### Screening crystals of space group R-3 for a specified volume per atom

Among 12 crystals of space group R-3, a volume per atom of 22.479 Å³ (tolerance 0.400 Å³) is sought. Each candidate is calculated in turn with r2SCAN using VASP. The following table gives the known mean atomic mass of every candidate.

| candidate | mean atomic mass (u) |
|---|---|
| C | 12 |
| LiAsO3 | 26 |
| Li2MoGeO6 | 28 |
| ScInB2S6 | 37 |
| In2O3 | 56 |
| TaNbAg2O6 | 59 |
| ZnSiCl6 | 38 |
| Li2SbAsO6 | 31 |
| Mg6TeSeO12 | 27 |
| ZrMnO3 | 39 |
| CdTiO3 | 42 |
| CuAg3Au2Sn6 | 124 |

The choice follows a trend seen in earlier results for crystals of space group R-3: where the mean atomic mass is higher, the volume per atom is mostly larger. Run 1 is ZnSiCl6. Its volume per atom is 20.488 Å³. To bring the value up, In2O3 is taken next, with a higher mean atomic mass of 56 u. It gives 13.531 Å³. With In2O3, the result went the wrong way, so the mean atomic mass is not all that counts. The search goes on from here. To bring the value up, CuAg3Au2Sn6 is taken next, with a higher mean atomic mass of 124 u. It gives 22.468 Å³. This is the crystal sought, and the search ends.